Which of 8 crystals of space group P4/mmm that contain carbon has a degree of spin polarisation near the Fermi level of 25.20 %, within 1.00 %? To answer this, the degree of spin polarisation near the Fermi level is computed with PBEsol, using Quantum ESPRESSO, for one candidate at a time. Before these calculations, the structures had been relaxed with PBE.

The following table gives the known mean atomic mass of every candidate.

```
candidate  mean atomic mass (u)
SrCoCO2                    38.1
FeCo2SnC                   60.9
BaCoCO2                    48.1
YMn2Ge2C                   59.3
LaMn2Ge2C                  67.7
Mn2FeSnC                   59.3
HfCrCN                     64.1
Mn6Ga2CN                   49.5
```

Earlier results for crystals of space group P4/mmm that contain carbon indicate that the mean atomic mass and the degree of spin polarisation near the Fermi level mostly move in opposite directions. Candidates with a higher mean atomic mass are therefore expected to have a lower degree of spin polarisation near the Fermi level.

The search begins with SrCoCO2, and the calculation gives 49.34 %. Since the result is above the target, a crystal with a higher mean atomic mass is chosen next. This is Mn6Ga2CN, whose mean atomic mass is 49.5 u, and its result is 34.38 %. Because the last result is too high, the search moves to a crystal with a higher mean atomic mass, namely YMn2Ge2C (59.3 u). The result is 24.86 %. The search is complete: YMn2Ge2C gives 24.86 %, close enough to 25.20 %, after three runs.